### Determination of the share of F replaced by Cl at which NaF (rock salt) attains a target mean nearest-neighbour distance

The aim is to find the share of F replaced by Cl at which the mean nearest-neighbour distance of NaF (rock salt) equals 2.3367 Å to within 0.0200 Å. Calculations were performed with PBE in VASP 6.6.1. The computed settings are restricted to 0, 25, 50, 75 and 100 %.

The search starts at 75 %, with a result of 2.7601 Å. The value is too high. To determine the direction of change, a second run at 25 % was made, which gives 2.5241 Å. The previous change moved the value toward the target without reaching it. Continuing in the same direction, the run at 0 % gives 2.3480 Å. With this result inside the tolerance, the search is complete. It required three runs.

Table of all runs, in order of execution:

\begin{tabular}{lr}
\hline
share replaced (\%) & mean nearest-neighbour distance (Å) \\
\hline
75 & 2.7601 \\
25 & 2.5241 \\
0 & 2.3480 \\
\hline
\end{tabular}